**Screening of crystals of two elements for a target band gap**

The question was which of 13 crystals of two elements would reach a band gap of 2.259 eV, to within 0.100 eV. To answer it, the band gap was calculated for one candidate after another with HSE06, using the unnamed code. For the geometry, structures that had previously been relaxed with r2SCAN+D3(BJ) were used.

The mean atomic mass of each candidate was already known and is listed in the following table.

```
candidate    structure  mean atomic mass (u)
NbCl5             I4/m                 45.03
NbF5              I4/m                 31.32
PtS2          P6_3/mmc                 86.40
SnS2         CdI2 type                 60.94
BiI          rock salt                167.94
NbBr5             I4/m                 82.07
BiI        zinc blende                167.94
InTe          P6_3/mmc                121.21
BiI           P6_3/mmc                167.94
PtS2         CdI2 type                 86.40
BiBr              C2/m                144.44
NbH5              I4/m                 16.32
SnSe2        CdI2 type                 92.22
```

The choice was guided by earlier results for crystals of two elements, in which a higher mean atomic mass was mostly found together with a smaller band gap.

The search began with BiI (rock salt). Its band gap came out as 0.000 eV.

This was too low, so a crystal with a lower mean atomic mass was chosen next: SnSe2, whose mean atomic mass was 92.22 u. It gave 1.306 eV.

From a straight line through the last two results, the target corresponded to a mean atomic mass of about 36.97 u. Among the candidates left, NbF5 was nearest at 31.32 u. Its result was 6.455 eV.

A straight line through the last two results put the target at a mean atomic mass of about 80.95 u. Of the remaining candidates, NbBr5 came closest, with 82.07 u, and it gave 1.888 eV.

The value was too low. The next candidate therefore had a lower mean atomic mass: SnS2, with 60.94 u, which gave 2.319 eV.

This crystal was therefore the one sought, found after five runs.